### Finding the biaxial strain in the (010) plane that gives PdPtSi2 (P2_1/m) the maximum zone-centre phonon frequency without LO shift I want

To find the biaxial strain in the (010) plane at which PdPtSi2 (P2_1/m) has a maximum zone-centre phonon frequency without LO shift of 396.18 cm⁻¹ (within 0.50 cm⁻¹), I ran a series of PBEsol calculations with the unnamed plane-wave code. We can run the calculation at -3, -2, -1 and 0 % and at no other setting.

A first calculation at -2 % comes out at 400.03 cm⁻¹. That is higher than wanted. To find out in which direction to move, a second run was done at -1 %, with the result 395.93 cm⁻¹. The result is within the tolerance, which ends the search after two runs. If the value is to be 396.18 cm⁻¹ exactly, interpolation between the runs gives about -1.06 %.